For Ti2NbAl3 (P-3m1), the thickness of a film with (10-10) faces is varied until the calculated density of states near the Fermi level equals 0.843 states/eV per atom within 0.010 states/eV per atom. All runs use PBEsol in VASP. Calculations are available only at the settings 3.9, 7.8, 11.7 and 15.6 Å.

At 15.6 Å, the first calculation yields 0.790 states/eV per atom. The result of the first run, made at an end of the range, is too low. Only settings on one side are left, and 11.7 Å comes next, giving 0.842 states/eV per atom. Since this value is within the tolerance of the target value, no further runs are needed.